SiGe (zinc blende): lattice thermal conductivity at 300 K as controlled by pressure

Using PET-OMat-S in UPET, the pressure was adjusted from run to run to bring the lattice thermal conductivity at 300 K of SiGe (zinc blende) to 114.81 W/(m K), within 0.30 W/(m K). The available settings are limited to 0, 0.5, 1, 1.5 and 2 GPa.

Run 1 is at 0 GPa and gives 112.85 W/(m K).

An undershoot at the very first run, which used the outermost setting, leaves a single direction open. Moving one step in that direction, to 1 GPa, gives 116.39 W/(m K).

A straight line through the last two runs reaches the target at about 0.55 GPa. The nearest available setting is 0.5 GPa, which gives 114.72 W/(m K).

This is within the tolerance of the target, so the search ends here.